Using PBE in VASP, we search for the strain along [001] under uniaxial stress at which the density of GaMo3 (Pm-3n) equals 9.66 g/cm³ to within 0.01 g/cm³. Here the choice is limited: a run can be performed at -1.5, -0.75, 0, +0.75 and +1.5 %, and at no other setting.

Our first run is made at 0 % and returns 9.70 g/cm³. So far the result is too high. Physics tells us that stretching a crystal usually lowers its density, and following that hint we move to +0.75 %, where the value comes out at 9.66 g/cm³. That falls within the tolerance, so no further runs are needed, and the search is complete after two runs.